One at a time, 8 crystals of three elements are calculated with SevenNet-l3i5+D3(BJ) in SevenNet 0.13.0 until one reaches a Young's modulus of 42.9 GPa, within 10.0 GPa. From earlier calculations, the candidates have the following volumes per atom:

```
candidate       volume per atom (Å³)
MgHgS2 (P3m1)                  24.10
HfSi5C6 (P3m1)                 11.14
Sc4InN5 (C2/m)                 11.52
Si4SnC5 (R3m)                  11.38
AlIn3N4 (P3m1)                 14.39
GaIn7Se8 (Cm)                  29.08
AlIn2P3 (P3m1)                 23.62
Ga2SiO5 (Pnnm)                 11.86
```

Among crystals of three elements, earlier results link a larger volume per atom to a lower Young's modulus in most cases. The search uses this.

For Sc4InN5, the first candidate, the Young's modulus comes out as 309.2 GPa. The value exceeds the target, which points to a larger volume per atom. GaIn7Se8, with 29.08 Å³, gives 31.2 GPa. Since the result lies below the target, MgHgS2 comes next, with a smaller volume per atom of 24.10 Å³. Its value is 40.7 GPa. With this result, the crystal sought is found after three runs.